The aim was to find the thickness of a film with (110) faces that brings the mean nearest-neighbour distance of PdPtSi (half-Heusler) to 2.446 Å, within 0.001 Å. The calculations used PBE in Quantum ESPRESSO. The accessible settings are restricted to 4.1, 6.1, 8.1 and 10.1 Å.

We started at 8.1 Å and obtained 2.440 Å. Since one run alone gives no direction and the value was too low, a second run followed at 10.1 Å. It yielded 2.446 Å. This meets the tolerance. In total, the search required two runs.